This search goes through 11 crystals that contain indium one at a time, calculating the effective electron mass with PBE+D3(BJ) in the unnamed plane-wave code, until one reaches 0.172 mₑ within 0.020 mₑ. The table gives the band gap of each candidate, taken from earlier calculations.

```json
[
  {"candidate": "GaIn3Se4", "structure": "Cm", "band gap (eV)": 0.32},
  {"candidate": "In2SbBr", "structure": "Cm", "band gap (eV)": 0.39},
  {"candidate": "GaIn2Se3", "structure": "P1", "band gap (eV)": 0.43},
  {"candidate": "In4TeSeS2", "structure": "Cm", "band gap (eV)": 0.49},
  {"candidate": "Ga9In3Te2SeS9", "structure": "P31m", "band gap (eV)": 0.84},
  {"candidate": "AlGa2In3Se6", "structure": "Cm", "band gap (eV)": 0.95},
  {"candidate": "AlInSe2", "structure": "Cm", "band gap (eV)": 1.16},
  {"candidate": "Al6In2Te2Se3S3", "structure": "P3m1", "band gap (eV)": 0.77},
  {"candidate": "In8TeSe6S", "structure": "R3m", "band gap (eV)": 0.34},
  {"candidate": "GaInS2", "structure": "P6_3mc", "band gap (eV)": 0.97},
  {"candidate": "ScInSe3", "structure": "P3m1", "band gap (eV)": 1.03}
]
```

Going by earlier results for crystals that contain indium, candidates with a larger band gap should mostly have a larger effective electron mass, so the choice is made on that basis.

For GaIn3Se4, the first candidate, the effective electron mass is 0.073 mₑ.

Too low. A larger band gap should help, so GaIn2Se3 (0.43 eV) comes next, giving 0.079 mₑ.

Below the target, hence a larger band gap: In4TeSeS2, with 0.49 eV, gives 0.108 mₑ.

That is too low, so next is a crystal with a larger band gap: Ga9In3Te2SeS9, at 0.84 eV. It gives 0.165 mₑ.

So this is the one, and the search is complete after four runs.